Which of 9 crystals that contain carbon has a shear modulus of 147.23 GPa, within 5.00 GPa? We answer this by calculating one candidate at a time with PET-MAD-S 1.6 in UPET 0.3.1.

We begin from values obtained in earlier calculations. The formation energy of each candidate is shown below.

| candidate | structure | formation energy (eV/atom) |
|---|---|---|
| TaC | P6_3/mmc | -0.62 |
| Zr2Nb2CN3 | R-3m | -1.38 |
| Ti5C2N3 | C2/m | -1.66 |
| TaWCN | R3m | -0.44 |
| Li4GeCS6 | Cm | -0.78 |
| Ta2Nb3C5 | P-6m2 | -0.33 |
| GeSn4C | Imm2 | 0.51 |
| Zr3HfC2N2 | Cm | -1.60 |
| Ti6AlInC2 | Fm-3m | -0.70 |

For crystals that contain carbon, earlier results indicate that the shear modulus is mostly lower when the formation energy is higher. The next candidate is chosen with this in mind.

For Ti5C2N3, the first candidate, the shear modulus is 172.50 GPa.

That is too high, so a crystal with a higher formation energy is next: Zr2Nb2CN3, with a formation energy of -1.38 eV/atom. It gives 133.25 GPa.

Joining the two latest results by a straight line, we expect the target near a formation energy of -1.48 eV/atom. We take Zr3HfC2N2, whose formation energy of -1.60 eV/atom is nearest, and obtain 159.54 GPa.

After three runs, the search comes to an end without finding the crystal. With a target of 147.23 GPa, the results and the guiding rule narrow the formation energy to the range from -1.60 eV/atom to -1.38 eV/atom. None of the candidates not yet computed lies inside it. The result closest to the target was that of Zr3HfC2N2, at 159.54 GPa.